To find the biaxial strain in the (0001) plane that brings the density of AlGaSbAs (P3m1) to 4.710 g/cm³ (tolerance 0.010 g/cm³), we ran a series of MACE-MPA-0+D3(BJ) calculations in MACE. Only the settings -2, -1, 0, +1 and +2 % are accessible in the present set of runs.

We started at +2 %, which gives 4.638 g/cm³. At this stage the result was too low. It is known that stretching a crystal usually lowers its density, so +1 % was chosen next, giving 4.705 g/cm³. Since this result is within the tolerance, no further runs were needed. In total, the search took two runs.